Among 15 crystals of space group P3m1, a crystal with a minimum optical phonon frequency of 35.7 cm⁻¹ (tolerance 2.0 cm⁻¹) was sought. Each candidate was calculated in turn with PBE+D3(BJ) in GPAW 26.7.0.

For all candidates, the mean atomic mass was available beforehand, as listed below.

| candidate | mean atomic mass (u) |
|---|---|
| WMoSe2S2 | 84 |
| SnSeS | 77 |
| MgZnAsCl | 50 |
| Zn2AsI | 83 |
| ZnHgAsI | 117 |
| Zn2PI | 72 |
| Mo2TeS3 | 69 |
| In2SbP | 96 |
| ZrHfSeS3 | 74 |
| WMoTeSe3 | 107 |
| ZrHf2Se5S | 97 |
| ZnHgSe2 | 106 |
| HfSnSe3S | 94 |
| Zn2NCl | 45 |
| GaIn3Te4 | 116 |

The choice was guided by earlier results for crystals of space group P3m1, among which a higher mean atomic mass mostly went with a lower minimum optical phonon frequency.

ZrHf2Se5S was calculated first. Its minimum optical phonon frequency came out at 20.3 cm⁻¹. The value was below the target. WMoSe2S2 followed, with a lower mean atomic mass of 84 u, and yielded 30.8 cm⁻¹. By linear estimate, the target corresponded to a mean atomic mass of about 78 u. SnSeS was the closest remaining match at 77 u and gave 143.7 cm⁻¹. A straight-line estimate through the two latest results pointed to a mean atomic mass near 84 u. Among the candidates left, Zn2AsI (83 u) was closest. Its result was 36.2 cm⁻¹. This crystal satisfied the criterion, and the search was closed.